The task is to find, among 11 films with (0001) faces, one whose density of states near the Fermi level is 1.17 states/eV per atom to within 0.04 states/eV per atom. Each candidate is calculated separately with LDA in GPAW.

The mean nearest-neighbour distance of the candidates, from earlier calculations, is as follows.

| candidate | crystal structure | film | mean nearest-neighbour distance (Å) |
|---|---|---|---|
| LiAu(0001) | – | 10 Å, Au at the surface | 2.550 |
| TaSi2(0001) | P6_222 | 10.9 Å | 2.560 |
| Li2Mg(0001) | – | 15 Å, Mg at the surface | 3.009 |
| NiPd(0001) | – | 8 Å, Pd at the surface | 2.410 |
| Li(0001) | – | 15 Å, Li at the surface | 2.943 |
| In3Ni2(0001) | P-3m1 | 15.7 Å | 2.589 |
| Bi(0001) | R-3m | 7.7 Å | 3.039 |
| Li2Mn(0001) | – | 15 Å, Mn at the surface | 2.805 |
| FeNi(0001) | – | 8 Å, Fe at the surface | 2.415 |
| Ni(0001) | – | 8 Å, Ni at the surface | 2.408 |
| Mn3Ga(0001) | P6_3/mmc | 4.0 Å | 2.333 |

Earlier results for films with (0001) faces show that those with a larger mean nearest-neighbour distance mostly have a lower density of states near the Fermi level. This guides the choice.

For the first candidate, Ni(0001), the calculation gives 1.94 states/eV per atom. The value exceeds the target, which points to a crystal with a larger mean nearest-neighbour distance. Li2Mn(0001) has 2.805 Å, and its calculation gives 0.78 states/eV per atom. A straight line through the last two results puts the target at a mean nearest-neighbour distance of about 2.672 Å. Among the remaining candidates, In3Ni2(0001) comes nearest, with 2.589 Å, and gives 0.34 states/eV per atom. The result for In3Ni2(0001) moved away from the target, against the rule of thumb, so the mean nearest-neighbour distance is not all that counts. The search continues. Since the value is too low, we choose NiPd(0001), whose mean nearest-neighbour distance is smaller, at 2.410 Å. Its result is 1.36 states/eV per atom. From a straight line through the two latest results, we expect the target near a mean nearest-neighbour distance of 2.443 Å. The nearest remaining candidate is FeNi(0001), with 2.415 Å, which gives 1.15 states/eV per atom. This crystal meets the target of 1.17 states/eV per atom within the tolerance, so it is the one we wanted.